To find which of 12 films that contain mercury comes within 0.010 J/m² of a surface energy of 0.419 J/m², I ran Stillinger-Weber in LAMMPS 22 Jul 2025 for one candidate at a time.

Previous calculations provide the mean nearest-neighbour distance for all candidates, as follows:

| candidate | crystal structure | film | mean nearest-neighbour distance (Å) |
|---|---|---|---|
| Cd5HgTe3Se3(010) | Cm | 6.7 Å | 2.6673 |
| Zn2Cd2HgS5(11-20) | R3m | 8.1 Å | 2.4268 |
| Zn2HgSeS2(100) | Imm2 | 7.9 Å | 2.4081 |
| ZnHgS2(11-20) | R3m | 7.9 Å | 2.3904 |
| Cd3Hg2Se5(100) | I-4m2 | 8.7 Å | 2.6226 |
| HgTe(110) | zinc blende | 13.8 Å | 2.7972 |
| ZnHg2SeS2(11-20) | P3m1 | 8.3 Å | 2.4676 |
| ZnCdHgSe3(11-20) | P3m1 | 10.5 Å | 2.5364 |
| HgSe(110) | zinc blende | 17.4 Å | 2.6343 |
| ZnHg4S5(11-20) | R3m | 8.3 Å | 2.4748 |
| ZnHg2TeS2(100) | Imm2 | 6.4 Å | 2.4739 |
| Cd4HgS5(100) | I-4m2 | 8.4 Å | 2.5274 |

The choice of candidates rests on earlier results for films that contain mercury: those with a larger mean nearest-neighbour distance mostly have a lower surface energy.

1. For Cd5HgTe3Se3(010), the first candidate, the result is 0.652 J/m².
2. The value is too high, so a larger mean nearest-neighbour distance is needed. HgTe(110), at 2.7972 Å, gives 0.422 J/m².

So this crystal is the one that was wanted, and no further candidates need to be checked.